Using VASP with revPBE+D3(BJ), we search for the thickness of a film with (100) faces at which GeO2 (rutile) has a minimum direct gap of 2.107 eV, to within 0.020 eV. The geometries used here come from an earlier relaxation with PBEsol. Runs can be done at 6.6, 8.9, 11.1 and 13.3 Å, but not at any setting in between or beyond.

At 13.3 Å, the first result is 2.006 eV. The value from the first run, taken at one end of the settings, is too low. Settings on one side are all that is left to try. Next comes 8.9 Å, giving 2.250 eV. The runs at 8.9 Å and 13.3 Å fall on either side of the target. A run at 11.1 Å, in between, gives 2.102 eV. This lies within the tolerance, and we stop here after three runs.